The question for Cd7Se2S5 (R3m) is at which biaxial strain in the (0001) plane its density reaches 4.778 g/cm³, within 0.010 g/cm³. I am answering it with PBE calculations in SIESTA 5.4.2. My runs are restricted to -4.5, -3, -1.5 and 0 %.

At -1.5 % I get 4.856 g/cm³. The value so far was too high. Since stretching a crystal usually lowers its density, I moved to 0 %, on the side this points to, and obtained 4.774 g/cm³.

This result lies within the tolerance, and I ended the search at this point. An interpolation between the runs places the setting for exactly 4.778 g/cm³ near -0.07 %.